Which of 9 crystals of space group I4/mcm has a maximum instantaneous d-shell moment of 3.116 μB, within 0.050 μB? To find out, I calculated the maximum instantaneous d-shell moment for one candidate at a time. I used PBEsol+DMFT in w2dynamics. The crystal structures had been relaxed with r2SCAN before these calculations. The DMFT results are for the paramagnetic state at 600 K. Earlier calculations give the maximum lasting d-shell moment for every candidate. We collect them in the following table.

| candidate | max. lasting moment of a d shell (μB) |
|---|---|
| MnCdO3 | 2.924 |
| Mn2C | 1.033 |
| Ni2B | 0.069 |
| VMo4Si2Ge | 0.192 |
| Al5Ni | 0.019 |
| Ta2Ni | 0.048 |
| Ta2Co | 0.077 |
| Al2Ni | 0.006 |
| Co2B | 0.456 |

We use a trend to guide the search. For crystals of space group I4/mcm, earlier results link a larger maximum lasting d-shell moment to a larger maximum instantaneous d-shell moment in most cases.

I started with Ta2Co. The calculation gives 1.435 μB. The value lies below the target. A crystal with a larger maximum lasting d-shell moment is therefore next. This is Mn2C, at 1.033 μB. The result is 2.263 μB. The result falls short of the target. The next crystal needs a larger maximum lasting d-shell moment. MnCdO3 fits this with 2.924 μB. Its result is 3.130 μB. The target of 3.116 μB is met within the tolerance. The search over crystals took three runs.